## Finding the share of Cl replaced by I that gives KCl (rock salt) a chosen Young's modulus

Below, the share of Cl replaced by I is varied for KCl (rock salt) until its Young's modulus lies within 0.5 GPa of 18.0 GPa. The calculations were done in VASP with r2SCAN. Calculations are available only at the following settings: 0, 25, 50, 75 and 100 %.

The first run, at 100 %, gives 16.9 GPa. The first run was made at an extreme setting, and the result was below the target. Only one side of the range is left to try. With 50 % the value is 19.9 GPa. A straight line through the two latest points meets the target at roughly 82 %, so the next run is at the nearest available setting, 75 %. It yields 18.2 GPa. The result lies within the tolerance, and no further runs are needed.